## Selecting from films that contain bismuth by ionisation energy

Among 8 films that contain bismuth, we look for an ionisation energy of 5.481 eV, within 0.040 eV. The ionisation energy of each candidate is calculated in turn, with r2SCAN+rVV10 in VASP. The crystal structures were relaxed beforehand with a different method, PBEsol.

Before starting, it helps to look at what is already known. The band gap of each candidate has been calculated before and is given below.

<table>
<tr><th>candidate</th><th>crystal structure</th><th>film</th><th>band gap (eV)</th></tr>
<tr><td>GaBiO3(11-20)</td><td>R3c</td><td>5.5 Å</td><td>2.786</td></tr>
<tr><td>KBiS2(11-20)</td><td>R-3m</td><td>10.2 Å</td><td>1.443</td></tr>
<tr><td>AgBiS2(11-20)</td><td>R-3m</td><td>8.0 Å</td><td>1.007</td></tr>
<tr><td>Bi2O3(001)</td><td>P-42_1c</td><td>8.3 Å</td><td>2.124</td></tr>
<tr><td>Al3InBi3As(010)</td><td>Cm</td><td>8.9 Å</td><td>0.807</td></tr>
<tr><td>BaLaHfBiO6(001)</td><td>–</td><td>9 Å, Bi at the surface</td><td>3.162</td></tr>
<tr><td>Bi2Se3(100)</td><td>Pnma</td><td>11.7 Å</td><td>1.233</td></tr>
<tr><td>GaBi(110)</td><td>zinc blende</td><td>9.0 Å</td><td>0.233</td></tr>
</table>

For films that contain bismuth, earlier results give a useful rule: the band gap and the ionisation energy mostly rise together, so a larger band gap points to a higher ionisation energy. We let this guide the search.

1. The first candidate is KBiS2(11-20), and its ionisation energy comes out as 4.509 eV.
2. That is too low, so we turn to a crystal with a larger band gap: GaBiO3(11-20), with 2.786 eV. It gives 5.370 eV.
3. The linear estimate gives a band gap of about 2.959 eV. The nearest candidate left is BaLaHfBiO6(001), whose band gap is 3.162 eV, and its result is 5.494 eV.

This crystal is the one we were looking for, since its result lies within the tolerance of the target.